Selection of crystals that contain sulfur by band gap

This entry searches 9 crystals that contain sulfur for a band gap of 4.5 eV, allowing a deviation of 0.1 eV. Each candidate is calculated separately with r2SCAN0 in VASP 6.6.1. The crystal structures had previously been relaxed with PBEsol, and these calculations were made on the relaxed structures. Known in advance for all candidates is the mean atomic mass, as listed here:

\begin{tabular}{lr}
\hline
candidate & mean atomic mass (u) \\
\hline
CuCSN (P6\_3mc) & 30 \\
Al2AgAuS4 (P222\_1) & 61 \\
Zn4TeSeS2 (Pm) & 67 \\
HgS (zinc blende) & 116 \\
BeS (zinc blende) & 21 \\
Sr2TeS (P4/mmm) & 84 \\
MgCdS2 (P3m1) & 50 \\
GeSeS (Pc) & 61 \\
WS3 (P2\_1/c) & 70 \\
\hline
\end{tabular}

Within crystals that contain sulfur, earlier calculations show that a smaller band gap mostly accompanies a higher mean atomic mass. Candidates are chosen with this in mind. Starting with HgS, one obtains a band gap of 1.2 eV. As the result falls short of the target, the next candidate should have a lower mean atomic mass. CuCSN, with 30 u, gives 3.9 eV. The value lies below the target. The search therefore turns to BeS, whose mean atomic mass of 21 u is lower, and obtains 5.0 eV. The search ends without a match. From the results so far and the rule that guided the search, the wanted crystal should have a mean atomic mass between 21 u and 30 u. None of the untried candidates falls in that range. The closest result was that of BeS, at 5.0 eV.